Finding a crystal with a chosen ionisation energy among films with (001) faces that contain oxygen

We look for a crystal among 14 films with (001) faces that contain oxygen whose ionisation energy is 8.4 eV, to within 0.2 eV. Each candidate is calculated in turn with LDA, using SIESTA. The geometries were taken from an earlier relaxation with PBEsol.

For each candidate, the band gap is already known from previous calculations. The values are:

| candidate | crystal structure | film | band gap (eV) |
|---|---|---|---|
| AlPO4(001) | P2_1 | 4.5 Å | 5.750 |
| TiGeO4(001) | I4_1/a | 5.1 Å | 2.758 |
| SiO2(001) | P4_12_12 | 7.0 Å | 3.602 |
| SrNiO2(001) | Cmcm | 7.4 Å | 0.147 |
| Ba2ZnO3(001) | C2/c | 6.2 Å | 2.303 |
| Al2Ga2GeO8(001) | C2/m | 22.9 Å | 1.369 |
| ZnWO4(001) | P2/c | 7.4 Å | 2.023 |
| Al4SiO8(001) | C2/m | 7.4 Å | 2.313 |
| ZrTiO4(001) | C2/m | 14.4 Å | 2.516 |
| TaInO4(001) | P2/c | 10.3 Å | 2.592 |
| MgTa2O6(001) | P4_2/mnm | 18.4 Å | 2.583 |
| HfSO(001) | P2_13 | 8.4 Å | 2.023 |
| HfPbO3(001) | Pnma | 11.6 Å | 2.063 |
| Ba2PbO4(001) | I4/mmm | 6.6 Å | 1.700 |

The choice of candidates is guided by earlier results for films with (001) faces that contain oxygen, in which a larger band gap mostly came with a higher ionisation energy.

For HfSO(001), the first crystal calculated, the result is 5.2 eV.

Since the value is too low, the next candidate is SiO2(001), with a larger band gap of 3.602 eV. Its result is 8.4 eV.

This is the crystal that was looked for, so the search ends here.